Out of 14 crystals that contain gallium, I looked for one with a Young's modulus of 61 GPa, within 4 GPa. Each candidate was calculated in turn using PET-OMAD-S in UPET.

Values of the formation energy from earlier calculations are available for all the candidates and are listed in the table.

| candidate | structure | formation energy (eV/atom) |
|---|---|---|
| GaSb | zinc blende | -0.1248 |
| Ga5SbAs2P2 | R3m | -0.2743 |
| ScAlGaIn3N6 | Cm | -0.5884 |
| AlGa4P4N | R3m | -0.3922 |
| Ga7Sb3P4 | R3 | -0.2493 |
| Ga2In2SbAs3 | Cm | -0.1847 |
| Ga3SbAsP | Cm | -0.2551 |
| GaInAsN | I2_12_12_1 | -0.1303 |
| Y2Sc4AlGaN8 | Cmmm | -1.5718 |
| Ga2In5Sb7 | R3m | -0.0740 |
| GaInP2 | P3m1 | -0.2657 |
| Al2Ga4As3P3 | P3m1 | -0.3833 |
| GaSb | R-3m | -0.0529 |
| Sr6GaAs5 | P6_3/mcm | -1.0426 |

For crystals that contain gallium, earlier results suggest that a higher formation energy usually goes with a lower Young's modulus. This trend helped to decide which candidate to try next.

1. The calculation for ScAlGaIn3N6, the first candidate, gives 156 GPa.
2. Since the result is too high, I moved to GaSb (R-3m), whose formation energy is higher at -0.0529 eV/atom, and this gives 60 GPa.

This is close enough to 61 GPa to meet the tolerance, so this crystal is the one that was wanted.